# Ir (fcc) and pressure: a step-by-step search for a wanted density

Suppose we want the density of Ir (fcc) to be 22.66 g/cm³, within 0.03 g/cm³. At which pressure does this happen? We find out through calculations with PBEsol, run in VASP 6.6.1. Only 0, 4, 8 and 12 GPa are available as settings for the runs, and any answer must be chosen from among them.

At 12 GPa, the starting point of the search, the result is 23.31 g/cm³.
With a value that is too high, we can use what physics tells us to pick the next setting. In this case pressure raises the density, which points toward 4 GPa, and that setting gives 22.87 g/cm³.
If we draw a straight line through the two most recent results, it meets the target near 0.2 GPa. We therefore run at 0 GPa, the closest available setting, and get 22.65 g/cm³.
This is close enough to 22.66 g/cm³ to count as a match, so no further runs are needed. In total we made three runs.